The electron affinity was to come to 3.727 eV, within 0.090 eV, for one of 14 films with (100) faces. The candidates were calculated singly with HSE06@PBE in GPAW. The structures used here came from an earlier relaxation with PBE.

The candidates, with their band gap from earlier calculations, were as follows.

| candidate | crystal structure | film | band gap (eV) |
|---|---|---|---|
| AlIn2AsP2(100) | Imm2 | 4.2 Å | 2.59 |
| Al2GaAs3(100) | – | 10 Å, As at the surface | 1.50 |
| CdSnO3(100) | C2/m | 5.8 Å | 2.29 |
| MgGeN2(100) | Pna2_1 | 8.3 Å | 2.45 |
| MgZn2SeS2(100) | I-4m2 | 8.0 Å | 3.31 |
| KClO3(100) | Pnma | 6.9 Å | 6.93 |
| AlGa4P5(100) | I-4 | 17.4 Å | 1.86 |
| GaTlTeSe(100) | P4/mbm | 8.5 Å | 1.19 |
| Zn2CdSeS2(100) | Imm2 | 8.0 Å | 2.80 |
| GaInAsP(100) | Pmn2_1 | 4.1 Å | 2.40 |
| MgSiN2(100) | Pna2_1 | 10.6 Å | 3.42 |
| GaAlP2(100) | P-4m2 | 9.7 Å | 1.74 |
| Si3Pb2C5(100) | C2 | 15.0 Å | 1.43 |
| Mg3ZnO4(100) | I4/mmm | 4.3 Å | 3.90 |

The candidates were ordered using earlier results for films with (100) faces: in those, a larger band gap mostly meant a smaller electron affinity.

1. MgZn2SeS2(100) came first and gave an electron affinity of 3.425 eV.
2. Being too low, the result pointed to a smaller band gap. Zn2CdSeS2(100) (2.80 eV) was calculated next and gave 3.779 eV.

The target was met by Zn2CdSeS2(100), at 3.779 eV, after two runs.